At what biaxial strain in the (0001) plane does the mean nearest-neighbour distance of SiC (R3m) reach 1.8993 Å, within 0.0005 Å? Calculations with PET-OMat-S in UPET answer this. For this search, the available settings are -1, -0.5, 0, +0.5 and +1 %. Values in between cannot be calculated.

The search begins at +0.5 %, with a result of 1.8981 Å. We know that stretching a crystal usually moves its atoms apart. The current value is too low. This points to +1 % as the next setting. The result is 1.8993 Å. This is within the tolerance. The search ends.